The task is to find, among 12 crystals of space group P3m1 that contain nitrogen, one whose minimum direct gap is 1.90 eV, within 0.10 eV. I calculate candidates one by one with GLLB-SC in GPAW. For the structures, I rely on relaxations done with r2SCAN before the present calculations. For each candidate, the mean atomic mass is already known. The table gives it.

```
candidate  mean atomic mass (u)
GaBN2                        27
AlBN2                        16
TiZnN2                       35
ZrZnN2                       46
ScGaN2                       36
GaAl3N4                      26
AlGa2N3                      35
HfZnN2                       68
ScAl3N4                      23
Al3InN4                      31
YScIn2N4                     52
Ga3AlN4                      37
```

For crystals of space group P3m1 that contain nitrogen, earlier results show the minimum direct gap mostly falling as the mean atomic mass rises. I use this to pick the next candidate. ScGaN2 goes first, at 3.78 eV. That is too high, so I take a crystal with a higher mean atomic mass next: YScIn2N4, whose mean atomic mass is 52 u. It gives 1.88 eV. YScIn2N4 comes out at 1.88 eV, close enough to 1.90 eV, after two runs.